Calculations with PBE, run in the unnamed plane-wave code, are used to find the share of N replaced by B at which Ti3CN2 (P-3m1) has a lattice parameter a of 3.029 Å to within 0.001 Å. The choice of setting is confined to 0, 5.56, 12.5 and 25 %.

Starting at 12.5 % gives 3.038 Å.

As the value is too high and the direction is not yet known, the next run is at 25 %. It yields 3.040 Å.

Reversing direction, the next run at 5.56 % returns 3.029 Å.

That is close enough to 3.029 Å, and the search finishes here.